The question here is at which pressure the band gap of CdCu2SiTe4 (I-42m) reaches 0.42 eV, within 0.01 eV. I answered it with LDA calculations in Quantum ESPRESSO. The atomic positions and cells were relaxed with PBEsol beforehand. We were limited to runs at 0, 2, 4 and 8 GPa.

A first run is made at 0 GPa. It gives 0.30 eV. The first result, taken at the outermost setting, was under the target. The search can only move one way from there, so 2 GPa followed, giving 0.39 eV. The last change helped, but the target is still not met. The next setting, 4 GPa, goes further in the same direction. It gives 0.43 eV. The target of 0.42 eV is met within the tolerance. The search took three runs. Between the runs, an interpolation puts exactly 0.42 eV at about 3.50 GPa.